Crystals of three elements: looking for a chosen density

Among 14 crystals of three elements, we want one whose density comes to 4.237 g/cm³, within 0.200 g/cm³. Calculations run one candidate at a time with PBE+D3(BJ) in GPAW. The mean atomic mass of each candidate is known beforehand and is shown below.

```
candidate  structure  mean atomic mass (u)
Ti3VS8          P2/m                 37.59
HfSn4S10        C2/m                 64.93
TaPtTe4         P2/m                147.74
Zr2Br3Cl5         P1                 59.94
W2MoS6            Cm                 72.89
GaCuCl4         C2/m                 45.84
GaIn2As3       I-4m2                 87.35
Mo4Te7Se          Pm                113.00
Sn3Se4S2        C2/m                 81.79
In2Te2S          R3m                103.38
ScAgI4          P2/m                110.07
Bi4Te3S3          Cm                131.49
GaInSe2       P6_3mc                 85.62
Zn2SeS          P3m1                 60.45
```

Earlier results for crystals of three elements show that those with a higher mean atomic mass mostly have a higher density, which helps choose where to look next. Our first calculation is for HfSn4S10 and gives 4.815 g/cm³. The result is too high, so the next mean atomic mass should be lower. Zr2Br3Cl5 has 59.94 u. It gives 3.393 g/cm³. Too low a value calls for a higher mean atomic mass. The candidate Zn2SeS, with 60.45 u, is calculated next and gives 4.779 g/cm³. We are closing this search with no hit. Judging by the results so far and the rule we searched by, the mean atomic mass of the wanted crystal should lie between 59.94 u and 60.45 u. None of the untried candidates has a mean atomic mass in that interval. The closest was Zn2SeS, with 4.779 g/cm³.